A screen of crystals that contain vanadium for a target density of states at the Fermi level

The target is a density of states at the Fermi level of 0.886 states/eV per atom, within 0.020 states/eV per atom. The candidates are 9 crystals that contain vanadium. One candidate at a time is calculated with PBE in the unnamed plane-wave code. The candidates and their known mean atomic masses are listed below.

```
candidate	structure	mean atomic mass (u)
HfV2	cubic Laves	93
VZnNi	Imm2	58
Sr2ZrVO6	P4/mmm	41
RbYV2O6	P4/mmm	37
VNiAu	Imm2	102
YV3O6	R3	34
VNiAg	Imm2	73
VNiCu	Imm2	58
VSiC2	P-4m2	26
```

Earlier results for crystals that contain vanadium show a trend. Those with a higher mean atomic mass mostly have a higher density of states at the Fermi level. This guides the choice of candidate. The calculation for HfV2 comes first. Its density of states at the Fermi level is 2.452 states/eV per atom. This is above the target. The next candidate should have a lower mean atomic mass. The choice is VSiC2 (26 u), which gives 0.585 states/eV per atom. The last two results, joined by a straight line, suggest a mean atomic mass of about 37 u. Among those left, RbYV2O6 (37 u) is closest, and it gives 0.308 states/eV per atom. The step to RbYV2O6 went the wrong way. The rule of thumb does not always hold. The mean atomic mass is one factor among others. A result that is too low calls for a higher mean atomic mass. The candidate VZnNi has 58 u. It yields 0.884 states/eV per atom. The crystal matches the target within the tolerance. No further candidates are needed.